### Setting the lattice parameter a of ZrTiO4 (R-3m) by way of the pressure

The target for ZrTiO4 (R-3m) is a lattice parameter a of 3.565 Å, within 0.001 Å. The setting to find is the pressure, and rigid-ion Morse calculations in LAMMPS 22 Jul 2025 are used for it. Keep in mind that runs are restricted to 0, 1.5, 3 and 6 GPa.

The first run, at 0 GPa, gives 3.572 Å. The value so far is too high. Since pressure usually shortens the lattice parameters, the next setting to try is 1.5 GPa. It gives 3.565 Å. Close enough to the target of 3.565 Å. The search ends after two runs.